**Selecting from crystals that contain scandium by maximum zone-centre phonon frequency without LO shift**

The target is a maximum zone-centre phonon frequency without LO shift of 616 cm⁻¹ within 30 cm⁻¹. Candidates are 10 crystals that contain scandium, calculated successively with MACE-MPA-0 in MACE 0.3.16. Earlier calculations give the volume per atom of each candidate:

```
candidate	volume per atom (Å³)
Sc2ZnSiO6 (P-6m2)	11.456
BaSc2Si2O8 (P-3c1)	17.126
Sc2Si3N4O3 (P-42_1m)	11.405
ScCuTe2 (P3m1)	26.285
ScAlO3 (Imma)	9.736
Mg2ScCuS4 (I-42m)	22.322
Sc4C3N (Pm-3m)	12.594
ScVAlAs (Pmn2_1)	16.698
Sc2SiGeO7 (Cm)	12.348
Sc6Ga2O (Fm-3m)	18.758
```

Guided by earlier results, in which crystals that contain scandium with a larger volume per atom mostly show a lower maximum zone-centre phonon frequency without LO shift, the search proceeds accordingly.

We start with BaSc2Si2O8, whose maximum zone-centre phonon frequency without LO shift comes out as 1063 cm⁻¹. The result exceeds the target. Next is ScCuTe2, with a larger volume per atom of 26.285 Å³, which yields 214 cm⁻¹. A straight line through the last two results puts the target at a volume per atom of about 21.948 Å³. Of the remaining candidates, Mg2ScCuS4 (22.322 Å³) comes nearest and gives 328 cm⁻¹. The value is too low. Sc6Ga2O, with a smaller volume per atom (18.758 Å³), gives 408 cm⁻¹. The search ends without a match. The results so far and the guiding rule place the wanted volume per atom between 17.126 Å³ and 18.758 Å³, but no untried candidate falls in this interval. The closest result is that of Sc6Ga2O, at 408 cm⁻¹.